## Tuning the band gap of GeO2 (rutile) through the strain along [001] under uniaxial stress

To find the strain along [001] under uniaxial stress at which GeO2 (rutile) has a band gap of 3.43 eV, within 0.02 eV, a series of HSE06@PBE calculations was run in GPAW. All crystals were first relaxed with PBEsol, and the calculations were then performed on the relaxed structures. Runs can be performed at -3, -2, -1 and 0 %, and at no settings in between.

Starting from 0 %, the first result is 3.32 eV.
The opening run sat at one end of the available settings, and the value it produced was too low. The remaining candidates all lie on one side, so −2 % comes next. Its result is 3.54 eV.
According to a straight line through the previous two runs, the target lies at about −1.0 %. At −1 %, the setting closest to this, the calculation gives 3.43 eV.
The result lies within the tolerance, and the search is complete after three runs.